### A crystal with a chosen minimum direct gap among crystals of space group P4/mmm that contain oxygen

This entry searches 11 crystals of space group P4/mmm that contain oxygen for a minimum direct gap of 1.376 eV within 0.060 eV, calculating one candidate at a time by PBEsol in VASP 6.6.1. The structures used here had been relaxed beforehand with r2SCAN, not with the method of the calculations themselves. Known beforehand is the mean atomic mass of each candidate. It is listed here.

```
candidate,mean atomic mass (u)
La2YAl3O9,39
SrTi2PbO6,49
MgHfAl2O6,35
SrHfAl2O6,42
Ba4CaSn5O15,57
Ba2HfPbO6,76
HfAl2SnO6,45
HfAl2PbO6,54
Ba4SrSn5O15,59
Ba4Sn5PbO15,64
CaHfAl2O6,37
```

I choose candidates with the help of earlier results for crystals of space group P4/mmm that contain oxygen: in these, the mean atomic mass and the minimum direct gap mostly move in opposite directions, so a higher mean atomic mass points to a smaller minimum direct gap.

1. The first candidate is Ba2HfPbO6, and its minimum direct gap comes out as 0.787 eV.
2. The result stays under the target, so the next candidate should have a lower mean atomic mass. For Ba4SrSn5O15, with 59 u, I get 1.387 eV.

This crystal fits 1.376 eV, and it ends the search after two runs.